The goal is a maximum zone-centre phonon frequency without LO shift of 448.4 cm⁻¹ for AlGa2P3 (I-4m2), with a tolerance of 1.0 cm⁻¹, and the setting we vary is the biaxial strain in the (001) plane. Each run is a PET-MAD-S 1.6 calculation in UPET 0.3.1. The set of possible runs is limited to -2.4, -1.6, -0.8 and 0 %.

Our first setting is 0 %, and it gives 442.1 cm⁻¹. So the opening run was at the edge of the range, and it gave too low a value. There is no room to go further out, which means every remaining candidate is on one side. We take -1.6 % next and get 454.7 cm⁻¹. A linear estimate from the last two points puts the target near -0.80 %. So we go to -0.8 %, the closest available setting, and get 448.2 cm⁻¹. So the result falls within the tolerance, and the search is finished after three runs.

The table below gathers the runs we just walked through, listed in the order they were done.

| strain (%) | max. phonon at Γ, no LO shift (cm⁻¹) |
|---|---|
| 0 | 442.1 |
| -1.6 | 454.7 |
| -0.8 | 448.2 |